Calculations with PBEsol in Quantum ESPRESSO are used to find at which pressure the mean nearest-neighbour distance of InCuTe2 (I-42d) comes to 2.5800 Å, within 0.0040 Å. The available settings are 0, 1.5, 3 and 6 GPa. No other settings can be run.

At 0 GPa, the first run gives 2.6254 Å. The value so far is too high. Since pressure usually brings the atoms closer together, the next setting is 1.5 GPa. It gives 2.5989 Å. From a straight line through the last two points, the target lies at about 2.6 GPa. The run at 3 GPa gives 2.5782 Å. That is close enough to 2.5800 Å. No further runs are needed.

Runs, in the order they were made:

```json
[
  {"pressure (GPa)": 0, "mean nearest-neighbour distance (Å)": 2.6254},
  {"pressure (GPa)": 1.5, "mean nearest-neighbour distance (Å)": 2.5989},
  {"pressure (GPa)": 3, "mean nearest-neighbour distance (Å)": 2.5782}
]
```